At which biaxial strain in the (110) plane does the volume per atom of TiNbN2 (P4/mmm) come to 10.428 Å³, give or take 0.010 Å³? We answer this with CHGNet 0.3.0 runs in the chgnet package. The available settings are limited to 0, +0.8, +1.6 and +2.4 %, and the answer must be sought among these.

We started at 0 % and got 10.320 Å³. The value so far is too low. Since stretching a crystal usually gives it more volume, the next run uses +0.8 %, which gives 10.384 Å³. A straight line through the last two runs hits the target at about +1.35 %. The nearest available setting is +1.6 %, which gives 10.459 Å³. Neither +0.8 % nor +1.6 % gets within the tolerance of the target, although 10.428 Å³ lies between their results and the two settings are neighbours. The nearer one is +1.6 %, with 10.459 Å³. A straight line through both results crosses 10.428 Å³ at about +1.27 %.